We looked for a crystal with a band gap of 5.9 eV, give or take 0.2 eV, among 12 crystals that contain chlorine. Candidates were calculated one by one with LDA in Elk. The crystal structures were relaxed with r2SCAN+D3(BJ) before these calculations.

The mean atomic mass is already known for every candidate and is listed below.

```
candidate,structure,mean atomic mass (u)
LaCl,R-3m,87
TiBr2Cl2,C2,56
ScCl,R-3m,40
TiCl4,C2/c,38
ScAlCl6,R3,36
LiCl,zinc blende,21
LiCl,rock salt,21
SnCl4,P-43m,52
YCl,P-3m1,62
YCl,R-3m,62
ZrCl4,P2/c,47
YCl,CsCl type,62
```

Since earlier results for crystals that contain chlorine show a higher mean atomic mass mostly going with a smaller band gap, the search follows that pattern when choosing candidates. Starting with ScCl, we get 0.0 eV. Since that is too low, we pick LiCl (zinc blende), whose mean atomic mass is lower at 21 u. Its result is 5.8 eV. This crystal is the one we were after, and the search ends.